The question here is at which biaxial strain in the (11-20) plane the density of TaNbC (P-3m1) reaches 11.138 g/cm³, within 0.020 g/cm³. Calculations with PBE in VASP are used to answer it. The available settings are limited to -1.5, -0.75, 0, +0.75 and +1.5 %, and no runs are possible between or beyond them.

The first run, at -1.5 %, gives 11.471 g/cm³. So far the result is too high. It is known that stretching a crystal usually lowers its density, and this points to -0.75 % as the next setting. That run gives 11.351 g/cm³. From the last two runs, a linear estimate places the target near +0.58 %. The run at +0.75 %, the nearest available setting, gives 11.132 g/cm³. That result is close enough to 11.138 g/cm³, and the search stops.